Which of the crystals of space group I4/mmm that contain oxygen reaches the wanted mean nearest-neighbour distance

This search goes through 8 crystals of space group I4/mmm that contain oxygen until one reaches a mean nearest-neighbour distance of 2.06 Å within 0.01 Å. Calculations use HSE06 in VASP 6.6.1, one candidate at a time.

For all candidates, the mean atomic mass is known in advance:

```
candidate      mean atomic mass (u)
Ca2PbO4                          50
Ba4ZrHfTi2O12                    55
InO                              65
Ca2SnO4                          38
Bi2TeO2                         116
BaO2                             56
Ba2ZrO4                          61
Ca2SiO4                          25
```

For crystals of space group I4/mmm that contain oxygen, earlier results link a higher mean atomic mass to a larger mean nearest-neighbour distance in most cases. This trend guides which candidate is tried next.

Starting with Ba2ZrO4, we obtain a mean nearest-neighbour distance of 2.25 Å. That is too high, so a crystal with a lower mean atomic mass comes next: Ca2SiO4, with a mean atomic mass of 25 u. It gives 1.94 Å. The last two results, on a straight line, reach the target at a mean atomic mass of about 39 u. We take Ca2SnO4 (38 u), the nearest remaining, and get 2.06 Å. The search therefore ends here, with this crystal as the one sought.